## CaMg2Sb2 (P-3m1): reaching a target minimum optical phonon frequency by varying the pressure

For CaMg2Sb2 (P-3m1), the task is to find the pressure at which the minimum optical phonon frequency comes to 86.9 cm⁻¹, give or take 0.8 cm⁻¹. The runs were done with PBEsol in Quantum ESPRESSO. Since the calculations can only be done at 0, 2, 4, 6 and 8 GPa, the question really comes down to which of these settings gets closest.

A first run at 0 GPa gives 78.0 cm⁻¹. Starting at an extreme setting has a useful consequence here: the value was too low, so every remaining candidate lies on the same side. The next run used 2 GPa and returned 82.3 cm⁻¹. Drawing a straight line through the last two results puts the target at roughly 4.1 GPa. The closest setting I could use is 4 GPa, and it gives 86.4 cm⁻¹. This result is within the tolerance, which ends the search.

Below are all the runs described above, listed in the order I made them.

```json
[
  {"pressure (GPa)": 0, "min. optical phonon at Γ (cm⁻¹)": 78.0},
  {"pressure (GPa)": 2, "min. optical phonon at Γ (cm⁻¹)": 82.3},
  {"pressure (GPa)": 4, "min. optical phonon at Γ (cm⁻¹)": 86.4}
]
```